Searching crystals of space group P4/mmm for a target maximum zone-centre phonon frequency without LO shift

This search asks which of 12 crystals of space group P4/mmm reaches a maximum zone-centre phonon frequency without LO shift of 249 cm⁻¹, within 20 cm⁻¹. The maximum zone-centre phonon frequency without LO shift is computed for a single candidate at each step, with PBE in VASP 6.6.1. Here are the candidates together with their known mean atomic mass.

| candidate | mean atomic mass (u) |
|---|---|
| CoRu2Mo | 89 |
| BaHf2SnO6 | 71 |
| LuInN2 | 79 |
| AlGa3 | 59 |
| CuRu | 82 |
| Ca2ZrHfO6 | 45 |
| CsHg4As3 | 145 |
| NaBiS2 | 74 |
| YSc2InN4 | 44 |
| HfTiN2 | 64 |
| Hf2TiPb3O9 | 78 |
| VAl | 39 |

Among crystals of space group P4/mmm, a higher mean atomic mass has mostly gone with a lower maximum zone-centre phonon frequency without LO shift in earlier results, which helps us decide what to try.

The search begins with LuInN2, which gives 463 cm⁻¹.

With the result above the target, the next choice is CoRu2Mo, which has a higher mean atomic mass of 89 u. Its result is 193 cm⁻¹.

From a straight line through the last two points, the target should sit at a mean atomic mass of about 87 u. CuRu, at 82 u, is the closest one left and gives 242 cm⁻¹.

That matches the target of 249 cm⁻¹, so this is the crystal we were looking for, found after three runs.